This search looks for the biaxial strain in the (001) plane at which the density of Si2Ge4SnPb (Fmm2) comes to 5.586 g/cm³, within 0.020 g/cm³, using PBEsol in GPAW. The available runs cover -4.5, -3, -1.5 and 0 % and no other settings.

At 0 %, the first calculation yields 5.493 g/cm³. The value so far is too low. Since stretching a crystal usually lowers its density, the search moves to -1.5 %, which gives 5.589 g/cm³. This value falls within the tolerance, and the search concludes.